### Finding the share of Se replaced by Te that gives Pt2SnSe4S2 (single layer) a target formation energy

This section finds the share of Se replaced by Te that gives Pt2SnSe4S2 (single layer) a formation energy of -0.34 eV/atom. The tolerance is 0.01 eV/atom. LAK calculations in VASP are used. Runs are possible only at 0, 25, 50, 75 and 100 %.

The first run, at 0 %, gives -0.43 eV/atom. The search started at an end of the range. That result is too low. The remaining settings all lie on one side. We run 50 % next and obtain -0.37 eV/atom. A straight line through the last two runs reaches the target at about 75 %. The nearest available setting is 75 %. It gives -0.34 eV/atom. This is within the tolerance, so the search ends.